**Target effective hole mass among crystals of two elements**

We want to find, among 10 crystals of two elements, one with an effective hole mass of 0.40 mₑ, give or take 0.06 mₑ. Candidates are calculated one after another with PBEsol in VASP. Earlier calculations provide the band gap for every candidate, shown here.

| candidate | band gap (eV) |
|---|---|
| CO2 (P2_1/c) | 6.206 |
| SiC (wurtzite) | 2.116 |
| CsS (P-62m) | 1.504 |
| SiC3 (P-4m2) | 1.140 |
| Lu2Se3 (R-3c) | 1.797 |
| Si7Ge5 (Pmm2) | 0.346 |
| Si3Ge (Pmn2_1) | 0.436 |
| BP (zinc blende) | 1.109 |
| MgTe (rock salt) | 0.429 |
| CaSe (CsCl type) | 0.618 |

Previous results for crystals of two elements point to a trend: a larger band gap mostly comes with a larger effective hole mass. The search follows this trend.

We start with SiC, which gives 0.73 mₑ. Since the value is too high, a crystal with a smaller band gap comes next. That is SiC3, at 1.140 eV, and it yields 0.44 mₑ. This is the crystal in question, found after two runs.